SnS (Pnma): finding the biaxial strain in the (001) plane for a given band gap

The task is to find the biaxial strain in the (001) plane at which SnS (Pnma) has a band gap of 1.00 eV, within 0.01 eV. The runs use LDA in SIESTA. The atomic positions and cells were relaxed with r2SCAN before this step. Only the following settings are available: -1.6, -0.8, 0, +0.8 and +1.6 %.

A first calculation at 0 % yields 0.95 eV. A second run is needed to find the direction, since the value is too low. At +0.8 % it gives 0.99 eV. The target was 1.00 eV. This result is within the tolerance, so the search ends.